Task: find the strain along [001] under uniaxial stress at which Fe2Co5Ni (P4/mmm) has a volume per atom of 11.027 Å³, give or take 0.006 Å³. Each run uses PET-OMat-S in UPET. Only a fixed set of settings is allowed: -2, -1, 0, +1 and +2 %.

To begin, we take -1 %. This yields 11.050 Å³.

The result so far is too high. Physics gives a guide here: stretching a crystal usually gives it more volume. Following it, we choose -2 % and obtain 11.027 Å³. This meets the target of 11.027 Å³. We stop here.